# Matching a target maximum atomic spin moment within crystals that contain iridium

Problem: from 12 crystals that contain iridium, find a crystal with a maximum atomic spin moment of 0.51 μB (tolerance 0.06 μB). The maximum atomic spin moment is computed with PBEsol in VASP 6.6.1 for one candidate at a time. For each candidate, the table lists the density of states near the Fermi level obtained in earlier calculations.

```
candidate   structure  DOS within 0.2 eV of the Fermi level (states/eV per atom)
HfCoIrSi2        Cmme                                                        0.5
Co3Ir            Cmmm                                                        1.4
Co5Ir            C2/m                                                        1.4
Li2IrMoO6          R3                                                        0.5
CoIrMo           Imma                                                        1.3
CoRhIr2          C2/m                                                        1.1
Ni3Ir            Pmm2                                                        1.7
Co2RhIr            Cm                                                        1.4
NbCo4Ir2W        Amm2                                                        0.8
FePd2Ir       Heusler                                                        1.5
Ti4FeCoIr2       R-3m                                                        0.7
Co2NiCu4Ir     P4/mmm                                                        1.0
```

Among crystals that contain iridium, earlier results show a common trend: the higher the density of states near the Fermi level, the larger the maximum atomic spin moment, in most cases. This trend directs the search.

The first candidate is FePd2Ir. Its maximum atomic spin moment comes out as 3.06 μB. A candidate with a lower density of states near the Fermi level should bring the value down. The next one is Li2IrMoO6, whose density of states near the Fermi level is 0.5 states/eV per atom, and it gives 0.53 μB. This crystal is the one sought, and the search ends.